Finding the biaxial strain in the (001) plane at which Hf3TiO8 (Immm) reaches a target mean nearest-neighbour distance

Question: what biaxial strain in the (001) plane gives Hf3TiO8 (Immm) a mean nearest-neighbour distance of 2.008 Å, within 0.001 Å? The runs below use PBEsol as implemented in VASP. Runs are available at 0, +0.75, +1.5 and +2.25 % and at no other settings.

I start at +0.75 % and obtain 2.019 Å.

Result so far: too high. It is known that stretching a crystal usually moves its atoms apart, which points to 0 %. That run gives 2.008 Å. The value is close enough to 2.008 Å, so I end the search after two runs.